At which share of Al replaced by B does the density of AlInSbP (P3m1) reach 5.1 g/cm³, within 0.1 g/cm³? This is answered with PBEsol calculations in VASP 6.6.1. Possible runs are restricted to the settings 0, 33.3, 66.7 and 100 %.

At 100 % the result is 5.4 g/cm³. First run: extreme setting, value too high. Only the settings on one side remain, so 33.3 % comes next. Result: 4.8 g/cm³.

Drawing a straight line through the last two points puts the target near 67 %. We run at 66.7 %, the closest setting, and get 5.1 g/cm³. That is within tolerance: 66.7 % gives 5.1 g/cm³, after three runs in all.